Candidates from films that contain sulfur for a given electron affinity

Goal: among 12 films that contain sulfur, find one with an electron affinity of 5.220 eV (tolerance 0.090 eV). Each candidate is calculated separately in Quantum ESPRESSO at the PBE level.

Listed here: band gap for every candidate, taken from earlier calculations.

```
candidate	crystal structure	film	band gap (eV)
Sr2SO(11-20)	R-3m	7.9 Å	2.2
Cd3Se2S(100)	Imm2	6.5 Å	1.5
Ge4Se5S3(100)	C2	10.2 Å	1.3
Cd3HgSe2S2(010)	Cm	6.5 Å	1.5
La4S5O(010)	Cm	6.4 Å	2.1
TiSnS4(110)	Imma	5.1 Å	0.9
Mg3Cd3Te2SeS3(10-10)	P31m	19.5 Å	1.5
Zn2CdS3(100)	I-4m2	3.9 Å	2.4
SnPb4SeS4(100)	I4mm	6.4 Å	0.5
Hf2SN2(11-20)	P6_3/mmc	5.4 Å	1.4
ZnHg2SeS2(11-20)	P3m1	6.2 Å	1.2
PbSO3(010)	P2_1/m	10.8 Å	3.1
```

Choice of candidate uses a trend from earlier results: among films that contain sulfur, those with a larger band gap mostly have a smaller electron affinity.

1. Starting with Cd3HgSe2S2(010), the electron affinity comes out at 4.259 eV.
2. The result lies below the target. The next candidate therefore has a smaller band gap: TiSnS4(110), at 0.9 eV, which gives 5.189 eV.

It meets the target of 5.220 eV. This is the crystal sought.